**Band gap of SiO2 (rutile) as a function of biaxial strain in the (001) plane**

At which biaxial strain in the (001) plane does SiO2 (rutile) attain a band gap of 5.14 eV, within a tolerance of 0.02 eV? Calculations with PBEsol in Quantum ESPRESSO are used to answer this. Calculations are available only at the following settings: 0, +0.8, +1.6 and +2.4 %.

At +2.4 %, the starting point, the calculation returns 5.02 eV. At the extreme setting used first, the computed value is too low. The remaining settings lie on a single side, and +0.8 % is taken next. It gives 5.24 eV. The straight line through the two latest results crosses the target at about +1.53 %. Accordingly, the next run is made at +1.6 %, the closest available setting. It gives 5.13 eV. This value agrees with the target of 5.14 eV within the tolerance, so no further run is required.